Search over the strain along a shortest lattice vector under uniaxial stress for a target mean nearest-neighbour distance of Pt2Sn2Te3SeS4 (single layer)

We searched for the strain along a shortest lattice vector under uniaxial stress that brought the mean nearest-neighbour distance of Pt2Sn2Te3SeS4 (single layer) to 2.522 Å, within 0.001 Å, using PBEsol calculations performed with VASP. The grid of settings comprised 0, +1.5, +3 and +4.5 % only.

At 0 %, the initial calculation yielded 2.516 Å. The run so far had given a value that was too low. The next setting, +1.5 %, was taken on the side indicated because stretching a crystal usually moves its atoms apart. It yielded 2.519 Å. The straight line through the previous two runs crossed the target at about +3.0 %. At +3 %, the setting nearest to this, the value was 2.522 Å. This lay close enough to the target of 2.522 Å, and the search stopped after three runs.